## Crystals of four elements: locating a target formation energy

Among 16 crystals of four elements, the one sought has a formation energy of -1.93 eV/atom, allowing 0.10 eV/atom. Its formation energy is obtained candidate by candidate with HSE06 in VASP 6.6.1.

The mean atomic mass of each candidate is already known:

| candidate | mean atomic mass (u) |
|---|---|
| MgIn2SnAs4 (P1) | 84.04 |
| AlGaAg2S4 (P3m1) | 55.09 |
| Ga2CdSiAs4 (I-42m) | 72.45 |
| V2GaInO8 (P2) | 34.53 |
| AlCu2BS4 (I-4) | 36.64 |
| Sr2NbAlO6 (Fm-3m) | 39.11 |
| AgPbAsS3 (P2_1/c) | 81.03 |
| Ba2LaTaO6 (R-3) | 69.05 |
| SiGe2SnO8 (Immm) | 35.00 |
| GaInAg2O4 (P2/m) | 58.03 |
| SiGeSn2O8 (I-4m2) | 38.84 |
| SrSc2TiO6 (P4/mmm) | 32.14 |
| CdAg2SnS4 (Pmn2_1) | 71.89 |
| Zn2GaAgS4 (Aem2) | 54.57 |
| SrSc2HfO6 (P4/mmm) | 45.20 |
| MgTaVO6 (Cm) | 39.13 |

For crystals of four elements, earlier results show that the formation energy is mostly higher where the mean atomic mass is higher. This rule guides which candidate comes next.

The first candidate is MgIn2SnAs4, with a formation energy of -0.38 eV/atom.

Too high a value calls for a lower mean atomic mass. The candidate GaInAg2O4, with 58.03 u, is calculated next and gives -1.19 eV/atom.

Linear estimate: a mean atomic mass near 34.27 u. The closest remaining candidate is V2GaInO8, at 34.53 u, with a result of -2.10 eV/atom.

From a linear estimate the target lies near a mean atomic mass of 38.92 u. Among the candidates left, SiGeSn2O8 at 38.84 u is closest. It returns -1.88 eV/atom.

This is the crystal the search was looking for, found after four runs.